**Adjusting the biaxial strain in the (0001) plane to reach a target strain normal to the plane in Si2GeSn (P3m1)**

At which biaxial strain in the (0001) plane does the strain normal to the plane of Si2GeSn (P3m1) reach -0.81 %, within 0.09 %? To answer this I ran calculations with r2SCAN in GPAW 26.7.0. Only the settings -3, -1.5, +1.5 and +3 % can be run, and no values in between.

The starting point was -1.5 %, where the result was 0.49 %. It is known that a crystal that is stretched in a plane usually gets thinner across it. As the value was too high, the next run used +1.5 %, and the result was -0.43 %. On a straight line through the two latest runs, the target falls at about +2.7 %. The run at +3 %, the closest available, gave -0.85 %. As this is within the tolerance, no further runs were needed. The search took three runs in total.